For HfSn3O8 (Cmmm), the pressure giving a lattice parameter c of 3.5888 Å within 0.0020 Å is located with CHGNet 0.3.0 calculations in the chgnet package. Results can be obtained at 0, 1.5, 3 and 4.5 GPa and at no intermediate or additional settings.

At 0 GPa, a value of 3.6107 Å is obtained. It is known that pressure usually shortens the lattice parameters. With the current value too high, 3 GPa was therefore chosen next, and 3.5878 Å was obtained. Since the target is reached within the tolerance, the search is complete.